# Value of biaxial strain in the (0001) plane giving a required mean nearest-neighbour distance for ZnCdTe2 (P3m1)

At which biaxial strain in the (0001) plane does the mean nearest-neighbour distance of ZnCdTe2 (P3m1) reach 2.687 Å, within 0.003 Å? Calculations with PBEsol in GPAW 26.7.0 answer this. Calculations can be run at -3, -1.5, 0, +1.5 and +3 % only.

The search starts at -1.5 %, with a result of 2.660 Å. The current value is too low. It is known that stretching a crystal usually moves its atoms apart. The next setting is therefore 0 %, giving 2.673 Å. Taking the last two runs as a straight line, the target falls at about +1.6 %. The closest setting available, +1.5 %, yields 2.686 Å. The result is within the tolerance, and the search stops.